Exercise: at which share of Mo replaced by W does the band gap of MoS2 (R3m) reach 0.801 eV, within 0.007 eV? We answer this with LDA calculations in GPAW. All structures had been relaxed with PBE+D3(BJ) before these calculations were made. Consider only 0, 33.3, 66.7 and 100 %, since runs at any other setting are not possible here.

At 0 %, the calculation yields 0.682 eV. At the outermost setting the value is too low. The remaining candidates all lie on one side, and the next is 66.7 %. This run gives 0.802 eV. The value is accepted. In total, two runs were made.